The task is to find, among 11 crystals of space group R-3c, one whose maximum zone-centre phonon frequency without LO shift equals 223 cm⁻¹ to within 40 cm⁻¹. Candidates are calculated one after another with PET-OMat-S, using UPET. Previous calculations have established the mean nearest-neighbour distance of all the candidates, which are summarised in the table below.

```
candidate  mean nearest-neighbour distance (Å)
KLiBr3                                  2.8508
GaBO3                                   1.5141
KNaBr3                                  3.0004
Al2S3                                   2.3960
Al2O3                                   1.8735
Sr3As2                                  3.0944
Al5Ru                                   2.7258
AlBO3                                   1.4997
In2S3                                   2.5944
ScCoO3                                  1.9354
YCoO3                                   1.9838
```

The choice of candidates is guided by a trend seen in earlier results for crystals of space group R-3c, in which a larger mean nearest-neighbour distance is mostly accompanied by a lower maximum zone-centre phonon frequency without LO shift. For AlBO3, the first crystal examined, the result is 1218 cm⁻¹. The result exceeds the target, and the search turns to a larger mean nearest-neighbour distance. The choice is KNaBr3, at 3.0004 Å, which yields 180 cm⁻¹. Linear estimation gives a mean nearest-neighbour distance of about 2.9382 Å for the target. Among the candidates left, KLiBr3 lies nearest at 2.8508 Å, and its result is 213 cm⁻¹. With this value close to 223 cm⁻¹, the search has found its crystal after three runs.